One candidate at a time, SevenNet-l3i5 runs in SevenNet look for a crystal among 11 crystals of space group I4_1md with a bulk modulus of 75.80 GPa, within 6.00 GPa.

Each candidate's mean nearest-neighbour distance, taken from earlier calculations:

| candidate | mean nearest-neighbour distance (Å) |
|---|---|
| AlIrO4 | 1.905 |
| GaIrO4 | 1.957 |
| LaAlGe | 2.756 |
| TaAs | 2.628 |
| NbP | 2.545 |
| CrFeB2 | 1.956 |
| TiVO4 | 1.925 |
| HfTiO4 | 1.985 |
| InIrO4 | 1.982 |
| MgZnF4 | 2.024 |
| SiCO4 | 1.421 |

For crystals of space group I4_1md, earlier results suggest that the bulk modulus is mostly lower where the mean nearest-neighbour distance is larger, so the choice follows the mean nearest-neighbour distance.

1. Starting with SiCO4, the calculated bulk modulus is 171.88 GPa.
2. The result is too high. Next comes HfTiO4, whose mean nearest-neighbour distance is larger (1.985 Å). It gives 210.47 GPa.
3. The result for HfTiO4 moved away from the target, against the rule of thumb, so mean nearest-neighbour distance is not all that counts. The search goes on. To come down, the next choice is LaAlGe, whose mean nearest-neighbour distance of 2.756 Å is larger. It gives 76.70 GPa.

LaAlGe meets the target with 76.70 GPa, after three runs.